# Finding the pressure that gives ZnS (P4_2/mnm) a chosen width of the top valence band

For ZnS (P4_2/mnm) I look for the pressure at which the width of the top valence band comes to 1.58 eV, within 0.01 eV, using PBE calculations in the unnamed plane-wave code. Runs are possible at -2, -1, 0, 0.3, 0.7, 1.5, 3, 5, 7.5 and 10 GPa, and at no other settings.

Starting at 0 GPa, I find 1.41 eV. This falls short of the target. To see which way the value moves, I add a run at 0.7 GPa and get 1.43 eV.

The linear estimate from the last two runs is about 5.95 GPa. The nearest setting I can use is 5 GPa, and there I obtain 1.54 eV. A straight line through the last two runs reaches the target at about 6.56 GPa. The nearest setting available is 7.5 GPa, which gives 1.59 eV. That meets the target 1.58 eV within the tolerance, and I stop.

The next table gathers the runs described so far, listed in the order I ran them.

```
pressure (GPa)  top valence band width (eV)
0                                      1.41
0.7                                    1.43
5                                      1.54
7.5                                    1.59
```